The task is to find, among 13 films that contain magnesium, a crystal whose ionisation energy is 5.5 eV, within 0.1 eV. Each candidate is calculated in turn with HSE06 as implemented in VASP. Prior to these calculations, the structures were relaxed with r2SCAN. Values of the band gap are already available for all candidates from earlier calculations and are summarized in the following table.

| candidate | crystal structure | film | band gap (eV) |
|---|---|---|---|
| MgGeP2(010) | Pna2_1 | 4.1 Å | 2.3 |
| MgTe(11-20) | wurtzite | 9.2 Å | 3.5 |
| MgSc2GeO6(010) | P2_1/c | 5.3 Å | 4.9 |
| MgZn2Se3(11-20) | P3m1 | 4.1 Å | 3.5 |
| MgZnO2(11-20) | R3m | 6.5 Å | 3.7 |
| MgScGa(110) | half-Heusler | 6.8 Å | 0.2 |
| MgH2(001) | rutile | 13.5 Å | 4.4 |
| CaMg2Sb2(10-11) | P-3m1 | 17.7 Å | 1.5 |
| MgZnCd3Te5(11-20) | R3m | 9.0 Å | 2.4 |
| Mg2Si(110) | antifluorite | 6.7 Å | 0.3 |
| Mg2C(110) | antifluorite | 7.7 Å | 0.9 |
| MgHg2Te2S(11-20) | P3m1 | 6.7 Å | 1.8 |
| KMgNiIO6(11-20) | P312 | 10.4 Å | 1.9 |

Earlier results for films that contain magnesium show a tendency for the ionisation energy to be higher when the band gap is larger. This is used to guide the selection. We start with MgGeP2(010), which gives 6.3 eV. Because this is too high, the search moves to Mg2C(110), a crystal with a smaller band gap of 0.9 eV. Its result is 4.2 eV. A straight line through the last two results puts the target at a band gap of about 1.8 eV. Of the crystals left, MgHg2Te2S(11-20) comes nearest, with 1.8 eV, and gives 5.9 eV. From the last two results, a linear estimate suggests a band gap of about 1.6 eV. We therefore calculate CaMg2Sb2(10-11), whose band gap of 1.5 eV is the closest left, and obtain 5.3 eV. The search ends here without a match for the target of 5.5 eV. The results obtained so far, read alongside the guiding rule, indicate that the wanted crystal should have a band gap between 1.5 eV and 1.8 eV. No candidate that remains untried has a band gap in this interval. Of the crystals computed, CaMg2Sb2(10-11) came closest, with a value of 5.3 eV.